**Tuning the mean nearest-neighbour distance of TaNbAsP (Imm2) by biaxial strain in the (001) plane**

We determine the biaxial strain in the (001) plane at which the mean nearest-neighbour distance of TaNbAsP (Imm2) reaches 2.5497 Å, within 0.0010 Å, using PBE calculations in GPAW 26.7.0. Calculations are available only at -1.5, -0.75, 0, +0.75 and +1.5 %.

The calculation at 0 %, the starting point, gives 2.5639 Å. The value so far is too high. Since stretching a crystal usually moves its atoms apart, the next run used -1.5 %, which gave 2.5498 Å. The result meets the target of 2.5497 Å within the tolerance, ending the search after two runs.